The task is to find which of 9 films that contain phosphorus has an ionisation energy of 5.73 eV, within 0.05 eV. The ionisation energy is calculated for one candidate at a time with PBE+D4 in CP2K 2026.2.

For each candidate, the band gap is already known from earlier calculations:

| candidate | crystal structure | film | band gap (eV) |
|---|---|---|---|
| BP(11-20) | wurtzite | 8.0 Å | 1.149 |
| In5Sb2P3(110) | – | 10 Å, Sb at the surface | 0.172 |
| In3SbP2(010) | Imm2 | 13.1 Å | 0.434 |
| In5As2P3(110) | – | 10 Å, As at the surface | 0.917 |
| P3N5(100) | Imm2 | 5.2 Å | 1.619 |
| In5P3N2(110) | – | 10 Å, N at the surface | 0.185 |
| GaP(110) | zinc blende | 9.6 Å | 1.026 |
| InP(110) | – | 10 Å, P at the surface | 1.088 |
| Cd2AsP(010) | – | 8 Å, P at the surface | 0.650 |

Earlier results for films that contain phosphorus show that those with a larger band gap mostly have a higher ionisation energy. The search uses this to choose the next candidate.

The first run, for Cd2AsP(010), yields an ionisation energy of 4.58 eV. To raise the result, the search moves to a larger band gap, choosing BP(11-20) (1.149 eV). Its result is 5.76 eV. This crystal is the one that was looked for, and the search ends after two runs.